The question is at which biaxial strain in the (0001) plane the static permittivity of Na3BrCl2 (P-6m2) reaches 7.06, within 0.08. Calculations with PBEsol in the unnamed code answer it. No runs can be made at settings other than -3, -1.5, 0, +1.5 and +3 %.

The search starts at 0 %. The result is 6.63. This value is too low. One run does not show which way to go. A second run is therefore made at +3 %. It gives 7.58. By a straight line through the last two points, the target lies near +1.4 %. +1.5 % is the nearest setting available. It yields 7.04. This lies within the tolerance. The search ends after three runs.